Setting the band gap of GaAlN2 (Cm) by adjusting the biaxial strain in the (001) plane

Using BLYP in SIESTA 5.4.2, we look for the biaxial strain in the (001) plane that brings the band gap of GaAlN2 (Cm) to 3.023 eV, within 0.020 eV. The crystal structures were relaxed beforehand with PBE. We can run calculations at -1.2, 0, +1.2 and +2.4 % and at no other settings.

A first calculation at 0 % yields 2.933 eV. Too low, then, and with one run there is no telling which direction helps. A run at +2.4 % follows and yields 2.612 eV.

On a straight line through the two most recent points, the target would be met at about -0.7 %. The closest available setting, -1.2 %, gives 3.014 eV. That is within the tolerance, and the search is complete.